Which of 12 films that contain silicon has a density of states near the Fermi level of 0.206 states/eV per atom, within 0.020 states/eV per atom? We answer this by calculating candidates one by one with r2SCAN in the unnamed code.

Earlier calculations give the mean nearest-neighbour distance for every candidate, as listed in the following table.

| candidate | crystal structure | film | mean nearest-neighbour distance (Å) |
|---|---|---|---|
| CaCo2Si2(100) | I4/mmm | 5.8 Å | 2.373 |
| Th3Si2(101) | P4/mbm | 7.3 Å | 2.800 |
| Si3C(11-20) | R3m | 6.8 Å | 1.974 |
| TiSi(100) | Pnma | 16.3 Å | 2.461 |
| Hf2Si(100) | I4/mcm | 13.0 Å | 2.698 |
| NiPdSi2(100) | Pmn2_1 | 11.9 Å | 2.302 |
| Ti2CoNi2Si4(11-20) | P3m1 | 3.8 Å | 2.262 |
| Zr2Ta10Si3(101) | – | 10 Å, Zr at the surface | 2.596 |
| NiRuSi4(101) | P4/mmm | 9.5 Å | 2.327 |
| TiTaSi4(100) | Amm2 | 7.1 Å | 2.459 |
| Zr3TiRuW2Si2(010) | – | 12 Å, Ti at the surface | 2.570 |
| Co2PdSi6(10-10) | P-3m1 | 6.5 Å | 2.281 |

In earlier results for films that contain silicon, the mean nearest-neighbour distance and the density of states near the Fermi level mostly rise together, those with a larger mean nearest-neighbour distance having a higher density of states near the Fermi level. We follow this trend in choosing.

The first candidate is TiSi(100), and its density of states near the Fermi level comes out as 0.446 states/eV per atom.

The value lies above the target, so the next candidate should have a smaller mean nearest-neighbour distance. We choose Ti2CoNi2Si4(11-20) (2.262 Å) and obtain 0.683 states/eV per atom.

Against expectation, Ti2CoNi2Si4(11-20) moved away from the target, a reminder that the mean nearest-neighbour distance is only a rough guide. Since the result is too high, we move to Si3C(11-20), whose mean nearest-neighbour distance of 1.974 Å is smaller. Its result is 0.196 states/eV per atom.

This is the crystal that was sought, so the search ends here.